At which biaxial strain in the (111) plane does the mean nearest-neighbour distance of BaZrO3 (cubic perovskite) come to 2.2596 Å, within 0.0010 Å? I tried to answer this with rigid-ion Morse calculations in LAMMPS. I could only run the calculations at -1, 0, +1 and +2 %, so the answer has to come from those settings.

I started at +2 % and got 2.2828 Å.

So far the value was too high. It is well established that stretching a crystal usually moves its atoms apart, so the next setting to try was +1 %, and it gave 2.2771 Å.

I moved the right way but fell short, so next came 0 %, which gives 2.2719 Å.

That step went the right way but not far enough, so I went further, to -1 %. It gives 2.2598 Å.

That is close enough to the target of 2.2596 Å, so the search ends after four runs.

For completeness, here are all the runs described above, in the order I made them.

```
strain (%)	mean nearest-neighbour distance (Å)
2	2.2828
1	2.2771
0	2.2719
-1	2.2598
```